The target is a density of 4.98 g/cm³ for Ga4As3P (Amm2), with a tolerance of 0.02 g/cm³. The setting varied is the biaxial strain in the (001) plane. Each run uses r2SCAN+rVV10 in the unnamed code. Calculations could be carried out at -3, -1.5, 0, +1.5 and +3 % and at no other settings.

At 0 %, the calculation yields 5.07 g/cm³. The value obtained so far is too high. Since stretching a crystal usually lowers its density, the search moves to +1.5 %. This run gives 4.99 g/cm³. This value meets the target of 4.98 g/cm³ within the tolerance. The search is complete.